Which of these 15 crystals of space group R-3m reaches a Fermi velocity of 4.941 ×10⁵ m/s, to within 0.300 ×10⁵ m/s? To find out, we run SCAN calculations in VASP 6.6.1, one crystal after another. The geometries going into these calculations come from a prior relaxation with PBE.

Each candidate's mean atomic mass is available from the outset and is listed below.

| candidate | mean atomic mass (u) |
|---|---|
| TiAl2Rh | 51.2 |
| Fe2SO | 39.9 |
| ZrTiN2 | 41.8 |
| Ti2CN | 30.4 |
| FePd | 81.1 |
| Hf2CN | 95.7 |
| ZrWN2 | 75.8 |
| GeSnN2 | 54.8 |
| LiNiO2 | 24.4 |
| ZrVC2 | 41.5 |
| Ag3Au | 130.1 |
| RuMo | 98.5 |
| ZrWC2 | 74.8 |
| Zr2CN | 52.1 |
| TaVC2 | 64.0 |

For crystals of space group R-3m, earlier calculations suggest that mean atomic mass and Fermi velocity tend to rise together. The choice of the next candidate follows this trend.

The first candidate is Fe2SO, and its Fermi velocity comes out at 1.478 ×10⁵ m/s. Too low, so we pick a candidate with a higher mean atomic mass. ZrWC2 has 74.8 u and gives 6.250 ×10⁵ m/s. A straight line through the last two results puts the target at a mean atomic mass of about 65.2 u. Of the candidates left, TaVC2 comes nearest with 64.0 u, and it gives 4.982 ×10⁵ m/s. Since the value is within the tolerance, this is the crystal the search was meant to find.